# Biaxial strain in the (0001) plane needed for a chosen volume per atom in Ti2VSnSe8 (P-3m1)

We look for the biaxial strain in the (0001) plane at which Ti2VSnSe8 (P-3m1) has a volume per atom of 20.961 Å³, within 0.070 Å³. The runs use PBE+D3(BJ) in GPAW. The search is limited to -3.6, -2.4, -1.2 and 0 %. Runs at other settings are not possible.

A first calculation at 0 % returns 21.453 Å³. The current value is too high, and stretching a crystal usually gives it more volume. We therefore try -1.2 % and get 21.095 Å³.

Right direction, but too short. We continue to -2.4 % and get 20.765 Å³. We found no setting within the tolerance. The target of 20.961 Å³ lies between the values for -2.4 % and -1.2 %. Of these, -1.2 % is closer, at 21.095 Å³. Interpolating between the two gives roughly -1.7 %.

Below is the full list of runs, in the order they were made.

```
strain (%)	volume per atom (Å³)
0	21.453
-1.2	21.095
-2.4	20.765
```